The target is a lattice parameter c of 12.28 Å for Zn4AgPd3 (R-3m), with a tolerance of 0.01 Å, and the setting to be varied is the pressure. The calculations are done with PBEsol in VASP 6.6.1. Runs can be carried out only at 0, 2, 4 and 6 GPa, so the answer has to be found among these settings.

Starting at 0 GPa, the calculation returns 12.36 Å. Pressure usually shortens the lattice parameters, as is known from physics. With the current value too high, this fixes the side on which the next setting lies, and 4 GPa was therefore run. Its result was 12.31 Å. By a linear estimate from the two most recent runs, the target lies at about 6.4 GPa. The calculation at the nearest available setting, 6 GPa, gives 12.28 Å. This is close enough to the target to end the search, which took three runs in total.